Calculations with SevenNet-0 in SevenNet, one candidate at a time, are to find which of 10 crystals that contain hafnium has a longitudinal speed of sound of 8.0 km/s within 0.1 km/s. Already known for each candidate is the mean atomic mass, listed as follows.

| candidate | structure | mean atomic mass (u) |
|---|---|---|
| Hf2N2O | I4/mmm | 80 |
| ZrHfCr2W2 | Imm2 | 124 |
| LaScHf2O7 | C2/c | 59 |
| Hf2Co12P7 | P-6 | 61 |
| HfSiSn2O8 | Pmmm | 48 |
| SrHf2SnO6 | P4/mmm | 66 |
| HfTiSe4 | Pc | 90 |
| Zr3HfMn8 | P3m1 | 74 |
| HfSi5N8 | Pm | 31 |
| HfTi2N3 | I4/mmm | 53 |

In crystals that contain hafnium, as earlier results show, the longitudinal speed of sound mostly falls as the mean atomic mass rises, being lower where the mean atomic mass is higher, and the choice follows this.

The search starts with SrHf2SnO6, which gives 6.0 km/s. The result is too low, which points to a lower mean atomic mass. The next candidate is therefore HfSi5N8, with a mean atomic mass of 31 u, and it gives 8.0 km/s. The result for HfSi5N8, 8.0 km/s, lies within the tolerance, and the search ends after two runs.